**Selecting crystals that contain cobalt by formation energy**

The task is to identify which of 12 crystals that contain cobalt has a formation energy within 0.030 eV/atom of -0.253 eV/atom, calculating the formation energy with r2SCAN in VASP 6.6.1 for one candidate at a time.

The candidates and their mean nearest-neighbour distances, as obtained in earlier calculations, are as follows.

```
candidate   structure  mean nearest-neighbour distance (Å)
CoNi3        P6_3/mmc                                 2.46
CoNiPt6Si8         Cm                                 2.36
Al4CoPtRu2       Cmmm                                 2.54
CoPtO2           R-3m                                 1.92
TaNbCo2Ru2       Imm2                                 2.56
CoPd3Te2S2       P3m1                                 2.57
CoPtSi4          R-3m                                 2.32
CoRu7           P-6m2                                 2.61
CoNi        NiAs type                                 2.45
Co3NiSiGe          Pm                                 2.33
CoPtAsP          Pmm2                                 2.37
Co2RuSi6        P-3m1                                 2.29
```

Earlier results for crystals that contain cobalt show that those with a larger mean nearest-neighbour distance mostly have a higher formation energy. This guides the choice of candidates.

First, TaNbCo2Ru2 is calculated. Its formation energy is -0.055 eV/atom. The result exceeds the target. Moving to a smaller mean nearest-neighbour distance, we take CoNi3 (2.46 Å), which gives 0.015 eV/atom. For CoNi3, the rule of thumb fails: the result moved away from the target. The mean nearest-neighbour distance alone does not settle the matter, so the search goes on. To bring the value down, CoPtSi4 is chosen for its smaller mean nearest-neighbour distance of 2.32 Å. It yields -0.424 eV/atom. A linear estimate from the last two results points to a mean nearest-neighbour distance near 2.37 Å. The closest remaining candidate is CoPtAsP, at 2.37 Å, with -0.232 eV/atom. With this result the crystal in question is found, after four runs.